Searching crystals with the spinel structure for a wanted minimum direct gap

Among 8 crystals with the spinel structure, we want one whose minimum direct gap is 4.969 eV, within 0.200 eV. The minimum direct gap comes from LAK calculations in VASP, one crystal at a time. The crystal structures were relaxed beforehand with another method, PBEsol. We already know the mean atomic mass of all candidates. The table gives it.

| candidate | mean atomic mass (u) |
|---|---|
| Lu2ZnS4 | 77.65 |
| MgAl2O4 | 20.32 |
| ZnGa2O4 | 38.40 |
| Mg2SiO4 | 20.10 |
| Lu2CdS4 | 84.37 |
| MnGa2O4 | 36.91 |
| ZnIn2O4 | 51.29 |
| Lu2HgS4 | 96.97 |

Among crystals with the spinel structure, the minimum direct gap is mostly smaller where the mean atomic mass is higher. This is known from earlier results. We choose candidates with it in mind. The search begins with Lu2ZnS4, which gives 1.510 eV. The result is too low. Next comes a crystal with a lower mean atomic mass. We take MgAl2O4 (20.32 u) and get 6.391 eV. A straight line through the last two results reaches the target at a mean atomic mass of about 37.02 u. The nearest remaining candidate is MnGa2O4, with 36.91 u. We get 2.009 eV. Result of the search: none. The wanted crystal should have a mean atomic mass above 20.32 u and below 36.91 u. This follows from the search rule and the results so far. But no candidate we have not yet tried is in that range. The closest we got was 6.391 eV, for MgAl2O4.